Which biaxial strain in the (0001) plane brings NaLiNb2O6 (R3) to the wanted minimum direct gap?

The task is to find the biaxial strain in the (0001) plane that brings the minimum direct gap of NaLiNb2O6 (R3) to 2.990 eV, within 0.009 eV. Calculations with PBEsol in Quantum ESPRESSO answer it. At present the workflow accepts just the settings 0, +1.2, +2.4 and +3.6 %.

At 0 %, the first calculation yields 3.170 eV. At the outermost setting the first run gives a value that is too high. The remaining candidates all lie on one side, and the next run, with +1.2 %, gives 3.116 eV.

Drawing a straight line through the last two results, we expect the target at about +4.0 %. The closest setting we can use is +3.6 %, which gives 2.992 eV. This falls within the tolerance, which completes the search in three runs.

All runs so far appear in the following table in the order in which they were made.

```
strain (%),minimum direct gap (eV)
0,3.170
1.2,3.116
3.6,2.992
```